Calculations with r2SCAN in VASP locate the biaxial strain in the (0001) plane that brings the in-plane stress of GaInP2 (P3m1) to −1.48 GPa, within 0.30 GPa. The runs are restricted to -1.5, -0.75, +0.75 and +1.5 %.

The first run, at −1.5 %, gives −2.64 GPa. The value so far is too low. Since more stretching needs more tensile stress, the next run uses +0.75 %, which gives 1.23 GPa. A straight line through the last two runs reaches the target at about −0.83 %, and the nearest available setting, −0.75 %, gives −1.27 GPa. This meets the target within the tolerance and concludes the search.

All runs are summarized below in the order in which they were carried out.

```
strain (%)  in-plane stress (GPa)
−1.5                        −2.64
0.75                         1.23
−0.75                       −1.27
```